### Screening films that contain tantalum by density of states near the Fermi level

Which of 9 films that contain tantalum has a density of states near the Fermi level of 0.43 states/eV per atom, within 0.01 states/eV per atom? We calculate the density of states near the Fermi level with PBEsol in VASP, one candidate after another.

The following table shows the mean nearest-neighbour distance of each candidate, taken from earlier calculations.

```
candidate         crystal structure                    film  mean nearest-neighbour distance (Å)
Ta3V2N5(10-10)                    –   8 Å, V at the surface                               2.0287
HfTa2O6(100)                 I4/mmm                   3.5 Å                               1.9754
TiTa2W2C5(110)               I4/mmm                   6.6 Å                               2.1034
TaSiAs(100)                  P4/nmm                   7.0 Å                               2.5593
TaNbN2(11-20)                 P-6m2                   7.3 Å                               2.1292
TaPdMoSi2Ge(100)                  –  8 Å, Pd at the surface                               2.6127
TaMo(110)                 CsCl type                   4.5 Å                               2.6416
Ta2CN(11-20)                   P3m1                   6.5 Å                               1.9957
Ta3Si5Ge(001)                    C2                  19.8 Å                               2.5709
```

For films that contain tantalum, earlier results link a larger mean nearest-neighbour distance to a mostly higher density of states near the Fermi level, and the search relies on this link.

1. For the first candidate, HfTa2O6(100), the calculation yields 0.19 states/eV per atom.
2. We continue with TiTa2W2C5(110), whose mean nearest-neighbour distance is larger at 2.1034 Å, because the last result is too low. This yields 0.55 states/eV per atom.
3. A straight line through the last two results puts the target at a mean nearest-neighbour distance of about 2.0607 Å. Of the remaining candidates, Ta3V2N5(10-10) comes closest, with 2.0287 Å, and gives 0.60 states/eV per atom.
4. The result for Ta3V2N5(10-10) moves away from the target, against the rule of thumb, so the mean nearest-neighbour distance does not decide the matter on its own. To bring the result down, we take a crystal with a smaller mean nearest-neighbour distance, namely Ta2CN(11-20) at 1.9957 Å. Its result is 0.43 states/eV per atom.

This crystal is the one the search looks for, so it ends here.